Tuning the mean nearest-neighbour distance of Tl (bcc) by share of Tl replaced by Ag

This memo reports a search for the share of Tl replaced by Ag at which Tl (bcc) has a mean nearest-neighbour distance of 3.347 Å, to within 0.030 Å. All runs use PBEsol in VASP 6.6.1. Runs are available only at 0, 25, 50, 75 and 100 %.

Starting at 75 % yields 2.890 Å.

Since the value is too low and the direction is not yet known, a second run was made at 50 %. It gives 3.045 Å.

On a linear estimate the target lies at about 1 %. Running at the nearest available setting, 0 %, yields 3.340 Å.

The result meets the target (3.347 Å) within tolerance. Search complete.